A target minimum direct gap among crystals of three elements

The workflow calculates the minimum direct gap of 12 crystals of three elements, one at a time. It stops when a result lies within 0.20 eV of 1.38 eV. The calculations use HSE06 in VASP. PBE was used for an earlier relaxation of the crystal structures. The table below gives the known mean atomic mass of each candidate.

| candidate | structure | mean atomic mass (u) |
|---|---|---|
| Mg3ZnO4 | R-3m | 25.29 |
| Rb2TeCl6 | Fm-3m | 56.80 |
| SnPb4Se5 | I4/mmm | 134.24 |
| YGaN2 | P3m1 | 46.66 |
| Mg2AsI | R3m | 62.61 |
| ScCuS2 | P3m1 | 43.16 |
| ZnBi2O6 | Pmn2_1 | 64.37 |
| CaTa2O6 | P4_2/mnm | 55.33 |
| TiZnO3 | R3c | 32.25 |
| Sc7InN8 | P2/m | 33.85 |
| In2PN | P-4m2 | 68.66 |
| Li3PS4 | I-42m | 22.50 |

The choice of candidates is guided by earlier results for crystals of three elements. In these, the minimum direct gap is mostly smaller when the mean atomic mass is higher.

The first calculation is for Mg3ZnO4. The minimum direct gap is 4.91 eV.

The result lies above the target. The search moves to a higher mean atomic mass. The next candidate is ZnBi2O6, with 64.37 u. It yields 0.65 eV.

A linear estimate from the last two results points to a mean atomic mass of about 57.67 u. The closest remaining candidate is Rb2TeCl6, with 56.80 u. Its result is 3.69 eV.

The last two results define a straight line in mean atomic mass. This line meets the target near 62.55 u. Mg2AsI is nearest to that, at 62.61 u, and gives 1.41 eV.

This crystal is the one that was looked for. The search ends here.